## Locating the biaxial strain in the (010) plane that yields a desired density for MgSiO3 (P2_1/c)

At which biaxial strain in the (010) plane does the density of MgSiO3 (P2_1/c) reach 3.21 g/cm³, within 0.01 g/cm³? We answer this with r2SCAN calculations in the unnamed code. The accessible settings are restricted to -1.6, -0.8, 0, +0.8 and +1.6 %.

The first run, at -0.8 %, gives 3.24 g/cm³. 0 % is chosen next because the value is too high and stretching a crystal usually lowers its density. This run gives 3.21 g/cm³. This lies within the tolerance, and the search ends after two runs.